Ga3InSe3S (P3m1): adjusting biaxial strain in the (0001) plane to obtain a required maximum zone-centre phonon frequency without LO shift

At which biaxial strain in the (0001) plane does the maximum zone-centre phonon frequency without LO shift of Ga3InSe3S (P3m1) reach 320 cm⁻¹, within 1 cm⁻¹? This is determined here through PBE+D3(BJ) calculations in the unnamed code. The admissible settings are limited to -2, -1, 0, +1 and +2 %.

At +2 %, the initial calculation yields 299 cm⁻¹. An extreme setting was used for the first run, and the resulting value fell short of the target. The remaining settings all lie on one side of it. Of these, 0 % came next and gave 313 cm⁻¹. From the last two runs, a linear estimate puts the target at approximately -1.0 %. The nearest setting that can be used is -1 %, which gives 320 cm⁻¹. With this result inside the tolerance, the search stops.